We look for a crystal with an electron affinity of 2.5 eV, within 0.1 eV. There are 11 films that contain lead to choose from. Each candidate is calculated on its own, with HSE06@PBE in GPAW. Before these calculations, the structures were relaxed with a different method, PBEsol.

The table below shows the band gap for each candidate. These values come from earlier calculations.

| candidate | crystal structure | film | band gap (eV) |
|---|---|---|---|
| Ge2SnPb3Te6(110) | – | 10 Å, Ge at the surface | 0.642 |
| Mg2PbSe3(001) | – | 9 Å, Mg at the surface | 0.851 |
| CaPbTe2(11-20) | – | 9 Å, Te at the surface | 1.972 |
| Si2PbC3(11-20) | P3m1 | 9.9 Å | 0.885 |
| CdPbO2(010) | P2_1/m | 4.0 Å | 3.432 |
| Pb3TeSeS(11-20) | P3m1 | 4.3 Å | 2.073 |
| CdPb3Te4(100) | C2/m | 14.6 Å | 1.149 |
| SnPbTe2(11-20) | R-3m | 9.0 Å | 1.025 |
| Ba3Pb2S5(110) | – | 11 Å, Pb at the surface | 1.289 |
| PbSnS2(10-10) | R-3m | 5.9 Å | 0.980 |
| Pb2TeSe(11-20) | R-3m | 8.9 Å | 1.367 |

We use a trend from earlier results. In films that contain lead, a larger band gap usually comes with a smaller electron affinity. The search begins with SnPbTe2(11-20), which gives 3.7 eV. The value is above the target. So the next crystal should have a larger band gap. Pb3TeSeS(11-20) has 2.073 eV, and it gives 3.1 eV. The linear estimate for the band gap is about 3.121 eV. No crystal left matches it exactly. CdPbO2(010) comes closest with 3.432 eV and gives 2.5 eV. So this crystal is the one we wanted. We stop.